**Adjusting biaxial strain in the (0001) plane to reach a target density for AlGa5P6 (P3m1)**

PBE calculations in the unnamed code are used to find the biaxial strain in the (0001) plane at which AlGa5P6 (P3m1) has a density of 3.66 g/cm³, to within 0.01 g/cm³. Calculations can be done at -1, -0.5, 0, +0.5 and +1 % only.

Starting at 0 %, the result is 3.72 g/cm³. The value so far is too high. Since stretching a crystal usually lowers its density, the next setting is +0.5 %, which gives 3.69 g/cm³. A straight line through the last two runs reaches the target at about +1.00 %. Nearest available setting: +1 %, giving 3.66 g/cm³. That lies close enough to the target of 3.66 g/cm³, and the search stops here after three runs.